## Search over share of S replaced by Te for a target volume per atom of Cd3SeS2 (Cm)

The question addressed is at which share of S replaced by Te the volume per atom of Cd3SeS2 (Cm) reaches 30.372 Å³, within 0.300 Å³. This is answered by SevenNet-l3i5 calculations in SevenNet. Only the settings 0, 25, 50, 75 and 100 % are available for the runs.

A first run was made at 100 %, giving 34.294 Å³. The first run used an extreme setting and gave too high a value. The search can therefore proceed in one direction only, and 75 % is selected next. The result is 32.361 Å³. Drawing a straight line through the last two results gives about 49 % for the target. At 50 %, the nearest setting available, 30.573 Å³ was found. As the target is reached within the tolerance, the search is stopped. Three runs were made in all.